The volume per atom of Al9CuAg2 (P4/mmm) should come to 16.407 Å³, within 0.010 Å³. Runs with EAM in LAMMPS 22 Jul 2025 search for the biaxial strain in the (001) plane that gives it. We can run at 0, +0.8, +1.6 and +2.4 % only.

Starting at 0 % gives 16.320 Å³. Because stretching a crystal usually gives it more volume, a value that is too low points to +0.8 % as the next setting. It gives 16.410 Å³. The result is within tolerance, which ends the search after two runs.